**Tuning the density of Nb2Mo2Se5S (Pm) by biaxial strain in the (001) plane**

We want the biaxial strain in the (001) plane at which Nb2Mo2Se5S (Pm) has a density of 6.758 g/cm³, to within 0.010 g/cm³. The runs below use PBE in VASP 6.6.1. Only the settings 0, +0.8, +1.6 and +2.4 % can be used here, so any value in between has to be judged from these runs.

We start at 0 %. This gives 6.842 g/cm³. The current value is too high, and stretching a crystal usually lowers its density. This points to +1.6 % as the next setting. The run gives 6.665 g/cm³. A straight line through the last two runs reaches the target at about +0.76 %. The nearest available setting is +0.8 %, which gives 6.756 g/cm³. This falls inside the tolerance, so no further runs are needed. In total the search took three runs.